The aim is to find the biaxial strain in the (11-20) plane that brings the density of GaN (wurtzite) to 5.994 g/cm³, within 0.009 g/cm³. Each run is a Stillinger-Weber calculation in LAMMPS. For reference, the available settings are 0, +0.8, +1.6 and +2.4 %, and no others.

The search starts at 0 %, with a result of 6.054 g/cm³.

So far the result is too high, and stretching a crystal usually lowers its density. The search therefore continues with +0.8 %, and the value becomes 5.994 g/cm³.

That is close enough to the target of 5.994 g/cm³, and the search stops here.